Here we look for a crystal among 10 films that contain indium with an ionisation energy of 4.10 eV, within 0.06 eV, calculating the ionisation energy with revPBE in SIESTA candidate by candidate. Each crystal structure had first been relaxed with PBEsol, and these calculations build on that.

The table below lists the band gap of each candidate, taken from earlier calculations.

| candidate | crystal structure | film | band gap (eV) |
|---|---|---|---|
| InCuO2(11-20) | R-3m | 6.6 Å | 0.4 |
| In5Bi2P3(100) | I-4m2 | 4.4 Å | 0.8 |
| Sc3AlIn2N6(100) | C2/m | 9.5 Å | 0.5 |
| AgInTe2(11-20) | R3m | 4.4 Å | 0.8 |
| ScInN2(110) | P4/mmm | 9.1 Å | 0.2 |
| ScAlInN3(11-20) | P3m1 | 7.8 Å | 0.4 |
| YScInN3(001) | – | 10 Å, Y at the surface | 0.7 |
| AlGaInAs3(010) | Cm | 4.1 Å | 1.8 |
| InHO2(100) | Pmn2_1 | 6.6 Å | 1.9 |
| Al2GaIn3As3P3(010) | Cm | 18.4 Å | 1.2 |

Earlier results for films that contain indium show that those with a larger band gap mostly have a higher ionisation energy, which helps guide the choice. The first crystal calculated is Al2GaIn3As3P3(010). Its ionisation energy is 5.03 eV. That is above the target. Next comes YScInN3(001), with a smaller band gap of 0.7 eV, and it gives 2.34 eV. To bring the value up, a crystal with a larger band gap is needed. In5Bi2P3(100), with a band gap of 0.8 eV, gives 4.11 eV. This crystal is within the tolerance, and the search is complete.